Among 12 films with (110) faces, the one with a work function of 3.86 eV, within 0.10 eV, is sought. The work function is calculated for one candidate at a time, with r2SCAN+D3(BJ) in the unnamed plane-wave code. Earlier calculations give the following values of mean nearest-neighbour distance for the candidates.

```json
[
  {"candidate": "Ti4Al5Ag(110)", "crystal structure": "P4/mmm", "film": "8.0 Å", "mean nearest-neighbour distance (Å)": 2.75},
  {"candidate": "TiSi2(110)", "crystal structure": "Fddd", "film": "8.2 Å", "mean nearest-neighbour distance (Å)": 2.49},
  {"candidate": "LiAl(110)", "crystal structure": "Fd-3m", "film": "6.7 Å", "mean nearest-neighbour distance (Å)": 2.69},
  {"candidate": "IrO2(110)", "crystal structure": "I4_1/amd", "film": "8.2 Å", "mean nearest-neighbour distance (Å)": 1.92},
  {"candidate": "InAu3Sb2(110)", "crystal structure": "I4/mmm", "film": "8.4 Å", "mean nearest-neighbour distance (Å)": 2.76},
  {"candidate": "AuO(110)", "crystal structure": "P2_1/c", "film": "10.9 Å", "mean nearest-neighbour distance (Å)": 2.01},
  {"candidate": "TaC(110)", "crystal structure": "rock salt", "film": "14.1 Å", "mean nearest-neighbour distance (Å)": 2.17},
  {"candidate": "HfCd(110)", "crystal structure": "P4/nmm", "film": "4.3 Å", "mean nearest-neighbour distance (Å)": 2.99},
  {"candidate": "Hf2AlPt2Sb(110)", "crystal structure": "I-42d", "film": "8.8 Å", "mean nearest-neighbour distance (Å)": 2.60},
  {"candidate": "Zr3Si(110)", "crystal structure": "P4_2/n", "film": "7.7 Å", "mean nearest-neighbour distance (Å)": 2.75},
  {"candidate": "Hf2InPt2Sb(110)", "crystal structure": "I-42d", "film": "8.9 Å", "mean nearest-neighbour distance (Å)": 2.68},
  {"candidate": "Zr4AgAu(110)", "crystal structure": "P4/mmm", "film": "9.2 Å", "mean nearest-neighbour distance (Å)": 2.92}
]
```

For films with (110) faces, earlier results indicate that a larger mean nearest-neighbour distance mostly goes with a smaller work function. The candidates are chosen with this in mind. For IrO2(110), taken first, a work function of 6.30 eV is found. This is too high. So a crystal with a larger mean nearest-neighbour distance is taken next: InAu3Sb2(110), with 2.76 Å. It gives 4.38 eV. A linear estimate points to a mean nearest-neighbour distance of about 2.99 Å. Among the remaining crystals, HfCd(110) is closest (2.99 Å). For it, 3.78 eV is found. This is the crystal that was looked for, and the search ends.